Finding the biaxial strain in the (100) plane that gives HfTi3VN5 (Cm) the mean nearest-neighbour distance I want

To find the biaxial strain in the (100) plane at which HfTi3VN5 (Cm) has a mean nearest-neighbour distance of 2.0749 Å (within 0.0004 Å), I ran a series of PBE calculations with VASP 6.6.1. Only -1, 0, +1 and +2 % are available as settings for the runs.

The search begins at 0 %, which gives 2.0771 Å. At this point the result is too high. We know that stretching a crystal usually moves its atoms apart, so the search moves to -1 %, and that run gives 2.0751 Å. This is close enough to the target of 2.0749 Å, and the search ends after two runs.